I wanted to find the strain along [001] under uniaxial stress at which LaC2 (I4/mmm) has a volume per atom of 17.195 Å³ (tolerance 0.020 Å³), so I ran VASP 6.6.1 with r2SCAN at several settings. I can't choose the setting freely. The runs can be done at -0.8, 0, +0.8 and +1.6 % and at no other values.

My first run, at 0 %, gave 17.083 Å³. The value so far was too low. Since stretching a crystal usually gives it more volume, I knew which side to go to, and the next run at +1.6 % gave 17.299 Å³. The last two runs, joined by a straight line, point to about +0.83 %. I went with +0.8 %, the closest I could do, which gave 17.196 Å³. Close enough to the target, so I stopped here.